We searched for the strain along [111] under uniaxial stress that brings the mean nearest-neighbour distance of GdCdHgPt (F-43m) to 3.056 Å within 0.002 Å, calculating each setting with SevenNet-l3i5 in SevenNet 0.13.0. The available runs are restricted to 0, +0.8, +1.6 and +2.4 %, and intermediate settings were not computed.

We started at +2.4 %, which gives 3.035 Å. With the first run at an extreme setting giving too low a value, there was only one way to go, and +1.6 % was run next, giving 3.045 Å. The last two runs, joined by a straight line, suggest roughly +0.72 %, and the nearest setting we could use, +0.8 %, yields 3.055 Å. The result falls within the tolerance, so no further runs are needed. In total the search took three runs.